Task: among 13 crystals of space group P4mm, find one with a maximum zone-centre phonon frequency without LO shift of 737.2 cm⁻¹, within 20.0 cm⁻¹. I compute one candidate at a time, using PET-OMat-S in UPET.

Known mean nearest-neighbour distances of the candidates, from earlier calculations:

| candidate | mean nearest-neighbour distance (Å) |
|---|---|
| MnFeCoNi9 | 2.48 |
| TaNi2Si | 2.46 |
| FeNi3Pt4 | 2.59 |
| PtRuSiGe | 2.50 |
| Cs2Sn2Br3Cl3 | 3.07 |
| NbAlCoNi | 2.51 |
| CrTeO6 | 1.78 |
| SrHfSb2Te2 | 3.09 |
| K2Mg2BiSb | 3.21 |
| Zn2PbAsP | 2.61 |
| AlGaInN3 | 2.01 |
| Al3FeNi3Ag | 2.49 |
| NbWSi3Ge | 2.65 |

Earlier results for crystals of space group P4mm show that those with a larger mean nearest-neighbour distance mostly have a lower maximum zone-centre phonon frequency without LO shift. I use this to choose candidates. First candidate: TaNi2Si. Result: 322.4 cm⁻¹. That is below the target. Next is CrTeO6, with a smaller mean nearest-neighbour distance of 1.78 Å. Result: 1003.3 cm⁻¹. Linear estimate: the target lies near a mean nearest-neighbour distance of 2.05 Å. The closest remaining candidate is AlGaInN3 (2.01 Å), which gives 732.5 cm⁻¹. So this is the one, and I stop here.